Calculations with PET-OMAD-S in UPET were used to establish at which share of Zn replaced by Be the volume per atom of ZnSe (zinc blende) comes to 17.664 Å³, with a tolerance of 0.300 Å³. Of all conceivable settings, runs are possible only at 0, 25, 50, 75 and 100 %.

The search was started at 100 %, where a value of 16.888 Å³ was obtained. The first run was made at the extreme end of the available settings, and its result was too low. Only settings on one side therefore remain, and 75 % was taken next. It gave 18.203 Å³. Between 75 % and 100 %, two adjacent settings, the target of 17.664 Å³ is crossed, but neither result is close enough to it. The nearest value is 18.203 Å³, for 75 %. By linear interpolation, the target would be reached at about 85 %.